We determine the thickness of a film with (11-20) faces at which the surface energy of TiMoN2 (P-6m2) reaches 2.41 J/m² within 0.01 J/m², using PBEsol calculations in GPAW 26.7.0. We considered exclusively the values 4.3, 5.7, 7.2 and 8.6 Å.

Initially, at 5.7 Å, the value is 2.46 J/m².

This is too high, and one run does not indicate the direction, so a second run at 8.6 Å follows. It gives 2.35 J/m².

The results at 5.7 Å and 8.6 Å bracket the target. At 7.2 Å, between them, the value is 2.41 J/m².

Agreement with the target of 2.41 J/m² is within the tolerance, which concludes the search after three runs.